## HfTaNb2Si4 (Pmmm): mean nearest-neighbour distance as a function of pressure

The aim was to find the pressure at which the mean nearest-neighbour distance of HfTaNb2Si4 (Pmmm) reached 2.5528 Å, within 0.0030 Å. This was determined by calculations with PBE in VASP 6.6.1. Only the settings 0, 5, 10 and 20 GPa were accessible to the calculations.

The search began at 0 GPa, where the result was 2.6180 Å. The current value was too high, and because pressure usually brings the atoms closer together, the search turned to the side this implied. At 10 GPa the result was 2.5824 Å. A linear estimate put the target at approximately 18.3 GPa. The closest setting that could be used was 20 GPa, where the result was 2.5530 Å. This value satisfied the tolerance set for the target, and the search finished after three runs in total.